I want to find the pressure at which TiRu (CsCl type) has a Fermi velocity of 7.384 ×10⁵ m/s, to within 0.020 ×10⁵ m/s. The runs use PBE in Elk 10.4.9. These calculations start from structures relaxed earlier with PBEsol. For reference, the settings that can be run are 0, 2.5, 5, 7.5 and 10 GPa. Values in between cannot be computed directly.

First run: at 0 GPa, the value is 7.339 ×10⁵ m/s.

Only one direction is open now. The first run used the setting at the edge of the range and fell short, so the next run uses 2.5 GPa. Its result is 7.421 ×10⁵ m/s.

Between 0 GPa and 2.5 GPa the result passes the target of 7.384 ×10⁵ m/s, but neither of these two neighbouring settings lands within the tolerance. The nearest result is 7.421 ×10⁵ m/s, from 2.5 GPa. A straight-line estimate puts the target at about 1.4 GPa.